Selection from crystals of four elements on the basis of effective hole mass

Among 10 crystals of four elements, the one with an effective hole mass of 0.957 mₑ, within 0.090 mₑ, was sought. The effective hole mass was calculated for one candidate at a time at the PBE level with VASP.

For each candidate, the minimum direct gap obtained in earlier calculations is summarized in the table below.

```json
[
  {"candidate": "ScAl2BP4 (P3m1)", "minimum direct gap (eV)": 0.8},
  {"candidate": "Al8GaInAs10 (Cm)", "minimum direct gap (eV)": 1.2},
  {"candidate": "Al3Ga2As3P2 (R3m)", "minimum direct gap (eV)": 1.0},
  {"candidate": "Mg2C2S3O3 (C2)", "minimum direct gap (eV)": 2.6},
  {"candidate": "LaAl2BiO6 (R3)", "minimum direct gap (eV)": 3.3},
  {"candidate": "LaNbPb2O6 (Pmm2)", "minimum direct gap (eV)": 2.1},
  {"candidate": "ZrSi2GeO8 (P3m1)", "minimum direct gap (eV)": 3.9},
  {"candidate": "Li2TiPbO4 (I-4m2)", "minimum direct gap (eV)": 1.4},
  {"candidate": "TaNbH2O6 (R-3)", "minimum direct gap (eV)": 2.6},
  {"candidate": "CsRbSc2Se4 (C2/m)", "minimum direct gap (eV)": 1.5}
]
```

For crystals of four elements, earlier results indicate that the effective hole mass is mostly larger when the minimum direct gap is larger. This relation was applied in selecting the candidates.

The calculation for ZrSi2GeO8, chosen as the first candidate, yielded 1.864 mₑ.

The value being above the target, the next candidate was LaAl2BiO6, which has a smaller minimum direct gap (3.3 eV). It gave 2.485 mₑ.

The value for LaAl2BiO6 runs against the assumed trend and lies further from the target, which shows that more than the minimum direct gap is involved. Further candidates were considered. Since the value exceeded the target, LaNbPb2O6, with a smaller minimum direct gap of 2.1 eV, was calculated next, yielding 1.001 mₑ.

With this value, the crystal sought was found, and no further candidates were examined.